This workflow looks for the biaxial strain in the (110) plane that brings the volume per atom of PbSe (rock salt) to 29.00 Å³, with a tolerance of 0.04 Å³. The calculations use PBEsol in VASP 6.6.1. Runs are available only at the following settings: -0.8, 0, +0.8 and +1.6 %.

At 0 %, the first calculation gives 28.42 Å³. A result that is too low can be corrected with a known relation, namely that stretching a crystal usually gives it more volume. Following it, the search continues at +0.8 %, which gives 28.71 Å³. A straight line through the last two runs reaches the target at about +1.60 %. The nearest available setting is +1.6 %, which gives 29.00 Å³. That is close enough to the target of 29.00 Å³, and the search stops after three runs.

Here is the complete set of runs from this workflow, arranged by the order of execution.

| strain (%) | volume per atom (Å³) |
|---|---|
| 0 | 28.42 |
| 0.8 | 28.71 |
| 1.6 | 29.00 |